# Finding the right biaxial strain in the (001) plane for the in-plane stress of Mg3BN3 (P4/mmm)

Our aim was to tune the biaxial strain in the (001) plane until the in-plane stress of Mg3BN3 (P4/mmm) came within 0.600 GPa of -2.720 GPa. All runs were done in VASP with r2SCAN. The runs were limited to -2, -1, +1 and +2 %, so no other settings were available to us.

At -2 %, the result is -6.635 GPa. So far the value is too low. We know that more stretching needs more tensile stress, so the next step was +1 %, which gave 2.836 GPa.

The linear estimate from the last two runs is about -0.8 %. We used -1 %, the nearest available setting, which gives -3.133 GPa. This is close enough to -2.720 GPa, and we are done after three runs.